### Screening of crystals that contain scandium for a target maximum zone-centre phonon frequency without LO shift

The 12 candidates are crystals that contain scandium, and the aim is a maximum zone-centre phonon frequency without LO shift of 725.0 cm⁻¹ within 20.0 cm⁻¹. Calculations use PET-OMAD-S in UPET, one candidate per run.

The candidates, with their known mean atomic mass:

\begin{tabular}{lr}
\hline
candidate & mean atomic mass (u) \\
\hline
Sc5InN6 (P2/m) & 35.30 \\
Sr2ScVO6 (P4/mmm) & 36.71 \\
ScZnInC2 (P-4m2) & 49.84 \\
ScAuO2 (R-3m) & 68.48 \\
YSc2Al2N5 (R3m) & 30.28 \\
ScAlGa4N6 (P3m1) & 36.24 \\
ScGa2B3P6 (P3m1) & 33.56 \\
ScInN2 (P4/mmm) & 46.95 \\
ScCu2 (I4/mmm) & 57.35 \\
Sc3AlO (Pm-3m) & 35.57 \\
ScNbGe4 (F222) & 71.40 \\
La2ScTl9 (P-3m1) & 180.18 \\
\hline
\end{tabular}

Earlier results for crystals that contain scandium show that those with a higher mean atomic mass mostly have a lower maximum zone-centre phonon frequency without LO shift. This was used to guide the choice.

A first calculation, for La2ScTl9, gives 141.7 cm⁻¹. To bring the result up, ScAuO2 is calculated next, with a lower mean atomic mass of 68.48 u. It gives 652.2 cm⁻¹. Linear estimate: a mean atomic mass of about 52.55 u. Nearest remaining candidate: ScZnInC2, at 49.84 u. Result: 523.2 cm⁻¹. For ScZnInC2, the result went the wrong way, contrary to expectation from the mean atomic mass. Other factors evidently play a part. The search is continued. To bring the result up, YSc2Al2N5 is calculated next, with a lower mean atomic mass of 30.28 u. It gives 705.9 cm⁻¹. The crystal sought has been found.